**Finding the strain along [010] under uniaxial stress that gives HfTiMo2C4 (C2/m) a chosen volume per atom**

For HfTiMo2C4 (C2/m), we look for the strain along [010] under uniaxial stress at which the volume per atom comes to 10.744 Å³, within 0.006 Å³. Each run is a calculation with PET-MAD-S 1.6 in UPET. Calculations are available only at the following settings: -3, -2, -1 and 0 %.

A first run at -2 % yields 10.702 Å³. The value so far is too low. Since stretching a crystal usually gives it more volume, the next setting should lie on the side this indicates, so we try 0 %. It gives 10.784 Å³. A linear estimate from the last two runs puts the target at about -1.0 %. The nearest setting we can use is -1 %, and it gives 10.742 Å³. With this, the target of 10.744 Å³ is met within the tolerance, and the search is complete.

All the runs discussed so far appear in the table below, listed in the order they were done.

| strain (%) | volume per atom (Å³) |
|---|---|
| -2 | 10.702 |
| 0 | 10.784 |
| -1 | 10.742 |